The biaxial strain in its plane is varied until the maximum zone-centre phonon frequency without LO shift of NbS2 (single layer) equals 366 cm⁻¹ to within 1 cm⁻¹. Each run is a calculation with PBEsol in VASP 6.6.1. Runs can be carried out at 0, +1.5, +3 and +6 % only.

A first calculation is carried out at 0 %. It gives 389 cm⁻¹. At the extreme setting used first, the computed value is too high. The remaining settings lie on a single side, and +3 % is taken next. It gives 373 cm⁻¹. Since the previous step moved toward the target without reaching it, the setting is advanced to +6 %, where the result is 367 cm⁻¹. This result is within the tolerance, and the search ends after three runs.